Which of 12 crystals that contain silicon has a formation energy of −0.831 eV/atom, within 0.090 eV/atom? The formation energy is calculated with PBE+D3 in GPAW 26.7.0, one candidate at a time.

We begin from earlier calculations, which give the following mean nearest-neighbour distance for the candidates.

```
candidate,mean nearest-neighbour distance (Å)
SiS2 (I-42d),2.152
Si4SnC5 (I-4),1.921
SiP2O7 (P6_3/m),1.565
MgSiN2 (R3m),1.790
SiS2 (P6_3/mmc),2.367
Li2ZnSi2O6 (P2),1.726
ZnSiN2 (P3m1),1.788
CdSiN2 (R3m),1.839
SiGeSn2 (P-4m2),2.637
SiS2 (Ibam),2.149
SiS2 (CdI2 type),2.316
Li2ZnSiGeO6 (P2),1.759
```

For crystals that contain silicon, earlier results show that mean nearest-neighbour distance and formation energy mostly rise together: a larger mean nearest-neighbour distance usually means a higher formation energy. The choice follows from this.

Our first choice is Si4SnC5, and its formation energy is −0.028 eV/atom. The value exceeds the target, which points to a crystal with a smaller mean nearest-neighbour distance. SiP2O7 has 1.565 Å, and its calculation gives −2.250 eV/atom. A straight line through the last two results puts the target at a mean nearest-neighbour distance of about 1.792 Å. Among the remaining candidates, MgSiN2 comes nearest, with 1.790 Å, and gives −0.883 eV/atom. The search is therefore complete after three runs, and this crystal is the answer.